**Memo: pressure needed to reach a target lattice parameter a for GeO2 (rutile)**

This memo reports a search for the pressure at which GeO2 (rutile) has a lattice parameter a of 4.3842 Å, to within 0.0020 Å. All runs use PBEsol in Quantum ESPRESSO. Only the following settings can be checked: 0, 1.5, 3 and 6 GPa.

Starting at 3 GPa yields 4.4062 Å. So far the value is too high, and pressure usually shortens the lattice parameters. On that basis 6 GPa is next. Outcome: 4.3841 Å. Since this is within tolerance, the search ends after two runs.